The work function of Ru5Si3 (Pbam) as a function of thickness of a film with (100) faces

At which thickness of a film with (100) faces does the work function of Ru5Si3 (Pbam) come to 4.00 eV, within 0.01 eV? We answer this with calculations using BLYP in SIESTA 5.4.2. Before these calculations, the structures were relaxed with a different method, LDA. Calculations were possible only at 5.2, 7.8, 10.4 and 13 Å.

Starting with 10.4 Å, we get 3.98 eV. The result falls short of the target, and one run gives no direction, so the next run is at 13 Å. It gives 4.00 eV. That is close enough to the target of 4.00 eV, and the search stops after two runs.